A search for a wanted volume per atom among crystals of space group Pnnm

This search covers 12 crystals of space group Pnnm. The target volume per atom is 14.48 Å³, with a tolerance of 0.40 Å³. One candidate at a time is calculated with PBEsol, using GPAW. We know the mean atomic mass of each candidate in advance. The table shows these values.

| candidate | mean atomic mass (u) |
|---|---|
| FeP2 | 39.26 |
| PtGe2 | 113.45 |
| PtO2 | 75.69 |
| PdBi2 | 174.79 |
| FeSb2 | 99.79 |
| TiMoN2 | 42.96 |
| LiAuS2 | 67.01 |
| AlH3 | 7.50 |
| Fe2C | 41.23 |
| CuSe2 | 73.83 |
| FeAs2 | 68.56 |
| NiCuGe2 | 66.87 |

Earlier results for crystals of space group Pnnm show a pattern. Those with a higher mean atomic mass mostly have a larger volume per atom. This guides our choice among them. FeP2 is the first candidate. It gives a volume per atom of 12.41 Å³. This is below the target. A higher mean atomic mass should help. NiCuGe2 has a mean atomic mass of 66.87 u, and its result is 14.25 Å³. The value meets the target of 14.48 Å³. The search ends with this crystal.